Out of 13 crystals that contain molybdenum, we want the one with a volume per atom of 15.2 Å³, give or take 0.2 Å³. Each candidate gets its own PET-OMat-S run in UPET 0.3.1.

Here's the mean atomic mass of each candidate. That part is known already.

| candidate | mean atomic mass (u) |
|---|---|
| TaMoN2 (P-3m1) | 76.2 |
| VMoGe4 (Cmme) | 72.9 |
| ZrPt4MoSi6 (Pm) | 94.7 |
| Ta5MoC3N3 (Imm2) | 89.9 |
| Li2CuMo2O8 (P-1) | 30.6 |
| HfTiMoN3 (P3m1) | 60.7 |
| Ta3MoSi4 (Pm) | 93.9 |
| AlCu2Mo (P4/mmm) | 62.5 |
| TiMoN2 (R-3m) | 43.0 |
| AlMo3C2 (P6_3/mmc) | 56.5 |
| Mo2SiN (P4/mmm) | 58.5 |
| Li5MoAsPN (Pmmm) | 27.8 |
| RuMo5N6 (P-3m1) | 55.4 |

For crystals that contain molybdenum, a higher mean atomic mass mostly goes with a larger volume per atom. That is what earlier results show. So it guides our choice.

1. For ZrPt4MoSi6, the volume per atom is 15.7 Å³. That's our starting point.
2. Too high. So next we want a lower mean atomic mass. That's Ta5MoC3N3, at 89.9 u. It gives 11.7 Å³.
3. Put a straight line through the last two results. It puts the target at a mean atomic mass of about 94.1 u. Of those left, Ta3MoSi4 comes closest, at 93.9 u. It gives 15.2 Å³.

This crystal fits. The search ends here.